This brief records a search for the biaxial strain in the (0001) plane that brings the maximum zone-centre phonon frequency without LO shift of Al2O3 (R-3c) to 791.07 cm⁻¹, to within 2.00 cm⁻¹, using LDA as implemented in CP2K. Results can be obtained at -2.25, -1.5, -0.75 and 0 %. Intermediate or additional settings are not available.

The search begins at 0 %, which gives 754.14 cm⁻¹. An extreme setting was used for the first run, and the resulting value fell short of the target. The remaining settings all lie on one side of it. Of these, −1.5 % came next and gave 777.82 cm⁻¹.

The straight line through the previous two results meets the target at about −2.34 %. Taking the nearest available setting, −2.25 %, the value obtained is 790.07 cm⁻¹. The target is thereby reached within the tolerance, which ends the search after a total of three runs.